In this exercise we look among 11 crystals that contain tin for one with a band gap of 2.06 eV, within 0.08 eV. The band gap is calculated for one candidate at a time with LDA+U in VASP 6.6.1. All calculations start from structures that were relaxed with PBEsol in a previous step.

For each candidate we already know the mean atomic mass, as listed below.

```json
[
  {"candidate": "ZrTiSn2O6 (P4/mmm)", "mean atomic mass (u)": 47},
  {"candidate": "CaCu2SnSe4 (I-42m)", "mean atomic mass (u)": 75},
  {"candidate": "CdCu2SnSe4 (I-42m)", "mean atomic mass (u)": 84},
  {"candidate": "Cu2HgSnSe4 (I-42m)", "mean atomic mass (u)": 95},
  {"candidate": "MgSnO3 (C2/m)", "mean atomic mass (u)": 38},
  {"candidate": "ZnSnO3 (Cm)", "mean atomic mass (u)": 46},
  {"candidate": "CdSnO3 (C2/m)", "mean atomic mass (u)": 56},
  {"candidate": "SnTeO4 (Cmmm)", "mean atomic mass (u)": 52},
  {"candidate": "ZnSnO3 (C2/m)", "mean atomic mass (u)": 46},
  {"candidate": "ZnSnO3 (R3c)", "mean atomic mass (u)": 46},
  {"candidate": "SrHfTiSnO6 (Pmm2)", "mean atomic mass (u)": 53}
]
```

We can guide the search with a trend seen in earlier results for crystals that contain tin: where the mean atomic mass is higher, the band gap is mostly smaller.

Our first choice is CdCu2SnSe4. Its band gap is 0.00 eV. The result lies below the target. Following the rule of thumb, we pick a crystal whose mean atomic mass is lower, namely ZnSnO3 (Cm) (46 u), and obtain 0.74 eV. Because the value is below the target, we look for a lower mean atomic mass and take MgSnO3 (38 u). Its result is 2.08 eV. That makes this crystal the one sought, and no further candidates need to be checked.